Tuning the volume per atom of SiO2 (P3_221) by biaxial strain in the (0001) plane

Target: a volume per atom of 13.5 Å³ for SiO2 (P3_221), within 0.1 Å³. Calculations with PBEsol in VASP 6.6.1 search over biaxial strain in the (0001) plane. Only the settings -2.4, -1.2, 0, +1.2 and +2.4 % are available for runs.

A first calculation at 0 % yields 12.9 Å³. It is known that stretching a crystal usually gives it more volume. With the current value too low, the next setting is +2.4 %, giving 13.5 Å³. That meets the target of 13.5 Å³ within tolerance. The search stops here, after two runs.